For a set of 12 crystals of space group R3m, a candidate with a minimum direct gap of 3.75 eV, within 0.10 eV, was sought. The calculations were performed with FLEUR MaX-R8.1 and WC, one candidate at a time. The atomic positions and cell parameters had been optimized with PBE before these calculations were performed.

The mean atomic mass of each candidate, which is already known, is listed in the following table.

```
candidate   mean atomic mass (u)
Zr2Co2BiSb                   105
NaLaTeSe                      92
GeTe                         100
SnPbTeSe                     133
GaAlAs2                       62
SrHfO3                        63
Cd4Te3Se                     114
GaBP2                         36
LiNbO3                        30
Y2Sc2InN5                     45
NaNbO3                        33
Ga3InP4                       56
```

The choice of the next candidate was based on earlier results for crystals of space group R3m, according to which a higher mean atomic mass is mostly accompanied by a smaller minimum direct gap. A value of 0.75 eV was obtained for the first candidate, GeTe. This result is too low, so a crystal with a lower mean atomic mass was chosen next: LiNbO3, whose mean atomic mass is 30 u. It gave 3.69 eV. Since this result lies within the tolerance, the search was concluded with this crystal.